**Biaxial strain in the (100) plane and the in-plane stress of Sr2TiO4 (I4/mmm): locating a target value**

We want the in-plane stress of Sr2TiO4 (I4/mmm) to be 3.79 GPa, within 0.50 GPa. The question is which biaxial strain in the (100) plane gives this. Calculations with PET-MAD-S 1.6+D3(BJ) in UPET 0.3.1 answer it. A calculation is possible at -1.5, -0.75, +0.75 and +1.5 %, but at no other setting.

First, a run at -0.75 %. This gives -2.37 GPa. We have a value that is too low. It is known that more stretching needs more tensile stress. This points to +0.75 % as the next setting. That run gives 2.14 GPa.

A straight line through the last two runs reaches the target at about +1.30 %. The nearest setting available is +1.5 %. It gives 4.14 GPa. That is within the tolerance, and no further run is needed.

All runs so far are collected in the following table, in order.

```
strain (%)  in-plane stress (GPa)
-0.75                       -2.37
0.75                         2.14
1.5                          4.14
```